On the strain along [010] under uniaxial stress required for a prescribed volume per atom of TiSiO4 (C2/m)

We determine the strain along [010] under uniaxial stress at which the volume per atom of TiSiO4 (C2/m) reaches 10.13 Å³ to within 0.01 Å³, using PBEsol calculations performed with VASP 6.6.1. Calculations could be carried out only at -1.5, 0, +1.5 and +3 %.

A first calculation is made at -1.5 %, giving 9.94 Å³. The current value is too low. As stretching a crystal usually gives it more volume, the appropriate next setting is 0 %, for which the calculation returned 9.99 Å³.

From a linear estimate through the last two points, the target is expected near +4.2 %. We therefore run at +3 %, the closest available setting, and obtain 10.13 Å³. This falls within the tolerance, and the search is accordingly concluded.